Using rigid-ion Morse in LAMMPS 22 Jul 2025, I search for the share of Zn replaced by Mg that gives ZnO (zinc blende) a volume per atom of 11.767 Å³, with a tolerance of 0.020 Å³. Calculations can be run at 0, 25, 50, 75 and 100 %, but not at values in between or beyond these.

Starting at 0 %, I get 11.656 Å³. Because the first run, at the end of the range, gave a value that was too low, I could only move in one direction. I chose 50 % and obtained 11.883 Å³. Drawing a straight line through the last two points, I expect the target at about 24 %. The run at 25 %, the nearest setting, gives 11.768 Å³. That is within the tolerance, so the search stops here.